It is to be determined at which pressure the maximum zone-centre phonon frequency without LO shift of Lu (hcp) is 122.1 cm⁻¹, with a tolerance of 1.0 cm⁻¹. PET-MAD-S 1.6 calculations in UPET 0.3.1 are used for this. Only the settings 0, 2, 4 and 8 GPa are available for the runs.

A first run was made at 2 GPa, giving 114.8 cm⁻¹. As the value is too low and the direction could not yet be judged, a second run was carried out at 0 GPa. A value of 107.2 cm⁻¹ was obtained.

Drawing a straight line through the last two results gives about 3.9 GPa for the target. At 4 GPa, the nearest setting available, 121.9 cm⁻¹ was found. The tolerance is met, so the search is ended here.